Tuning the lattice parameter b of W2SeS3 (single layer) through the share of W replaced by Nb

Target: a lattice parameter b of 5.6734 Å for W2SeS3 (single layer), within 0.0050 Å. The share of W replaced by Nb is varied in GFN1-xTB runs with tblite. Runs are possible only at 0, 25, 50, 75 and 100 %.

At 0 %, the first run gives 5.5834 Å.

The opening run took the outermost setting and fell short of the target. This leaves a single direction open. Moving to 50 % gives 5.5953 Å.

The last step went the right way but not far enough, so the next run goes further, to 75 %: 5.6330 Å.

The step helped but was too small, so 100 % is tried next and gives 5.6762 Å.

That meets the target: at 100 %, the result is 5.6762 Å, after four runs.